**Matching a target mean nearest-neighbour distance among crystals that contain titanium**

Among 11 crystals that contain titanium, a crystal with a mean nearest-neighbour distance of 2.797 Å, within 0.040 Å, was sought. Candidates were calculated one after another with rSCAN in GPAW. For all candidates, the mean atomic mass had been known in advance:

| candidate | structure | mean atomic mass (u) |
|---|---|---|
| TiGa | P4/mmm | 59 |
| TiTaW2 | Heusler | 149 |
| Ti2ZnPd | P4/mmm | 67 |
| PbTiO3 | cubic perovskite | 61 |
| TiWAs2 | Imm2 | 95 |
| SrTiAl2O6 | R32 | 29 |
| TiO2 | P3_221 | 27 |
| TiPtGe | half-Heusler | 105 |
| TiO2 | P6_222 | 27 |
| TiS | NiAs type | 40 |
| TiRu | CsCl type | 74 |

In earlier results for crystals that contain titanium, those with a higher mean atomic mass had mostly shown a larger mean nearest-neighbour distance. The candidates were selected on this basis.

The search started with TiS, for which the result was 2.473 Å.

Since the value was below the target, the search moved to a higher mean atomic mass with TiRu, at 74 u, which gave 2.655 Å.

A linear estimate through the last two results suggested a mean atomic mass near 101 u. The nearest remaining candidate, TiPtGe at 105 u, yielded 2.574 Å.

With TiPtGe, the result went the wrong way despite the rule of thumb, which showed that the mean atomic mass alone did not settle the matter. The search was continued. A result that low called for a higher mean atomic mass. The next candidate, TiTaW2, with a mean atomic mass of 149 u, gave 2.769 Å.

The result matched the target of 2.797 Å within the tolerance, so this crystal was the one sought.